We want the biaxial strain in the (10-10) plane that brings the density of GaInSbAs (R3m) to 5.07 g/cm³, with a tolerance of 0.01 g/cm³. To find it, we run calculations with MACE-MPA-0 in MACE at several settings. Keep in mind that results can be obtained for 0, +1, +2 and +3 % only, so those are the settings we can check.

As a starting point we take 0 %, which gives 5.24 g/cm³.

The current value is too high, and stretching a crystal usually lowers its density. Both together point to +1 % as the next setting. Running it gives 5.18 g/cm³.

From the last two results, a straight line suggests about +2.8 %. So we try +3 %, the nearest available setting. The result is 5.07 g/cm³.

That is within the tolerance of the target, so no further runs are needed.